The task is to find a defect formation energy of 1.3 eV, within 0.2 eV, among 11 point defects in crystals that contain tellurium. Candidates are calculated one at a time using PBE in GPAW 26.7.0. The table lists the outward shift of the neighbours for each candidate, taken from earlier calculations.

```
candidate,crystal structure,defect,mean outward shift of neighbours (Å)
Ge7Te4SeS2,Cm,"Ge vacancy (site 3 of 7), cell of 41 atoms",0.298
Y2Te2S,–,"Y vacancy, sheet, cell of 34 atoms",-0.090
SrLi3GaTe4,P-43m,"Te vacancy, cell of 35 atoms",0.451
ZnCdTe2,P3m1,"Cd vacancy, cell of 35 atoms",-0.266
MgCd3Te4,P3m1,"Cd-on-Mg antisite, cell of 32 atoms",0.034
ZnGa2Te4,I-4,"Ga vacancy (site 1 of 2), cell of 34 atoms",-0.196
GeBiSbTe4,–,"Te vacancy (next to 3 Bi), sheet, cell of 27 atoms",-0.094
Ge2TeS,Cm,"Ge vacancy (6-fold site), cell of 35 atoms",0.115
Cd4Hg2Te5S,P3m1,"Cd vacancy (site 4 of 4), cell of 35 atoms",-0.208
PtTeSe,–,"Se-on-Pt antisite (site 3 of 3), sheet, cell of 36 atoms",0.184
ZnTe,zinc blende,"Zn-on-Te antisite, cell of 32 atoms",-0.062
```

Candidates are chosen using a trend seen in earlier results for point defects in crystals that contain tellurium. Those with a larger outward shift of the neighbours mostly show a lower defect formation energy.

1. We begin with the Zn-on-Te antisite in ZnTe, which gives 4.6 eV.
2. Too high. The next choice is the Te vacancy in SrLi3GaTe4, whose outward shift of the neighbours of 0.451 Å is larger, and its result is 1.4 eV.

This crystal falls within the tolerance and is therefore the match. The search took two runs.